Search over strain along [001] under uniaxial stress for a wanted minimum optical phonon frequency of Zr2CN (P4/mmm)

It was to be found at which strain along [001] under uniaxial stress the minimum optical phonon frequency of Zr2CN (P4/mmm) comes to 202.5 cm⁻¹, within 0.9 cm⁻¹. For this, calculations were run with PBE in CP2K 2026.2. Calculations are restricted to the settings -3, -1.5, 0, +1.5 and +3 %, and no others can be run.

The search was started at 0 %, where 211.5 cm⁻¹ was obtained. Too high a value was obtained, and one run does not show which way to go. A second run at +3 % gave 202.2 cm⁻¹. The tolerance is met by this value, so the search was concluded. An interpolation between the runs places exactly 202.5 cm⁻¹ at about +2.90 %.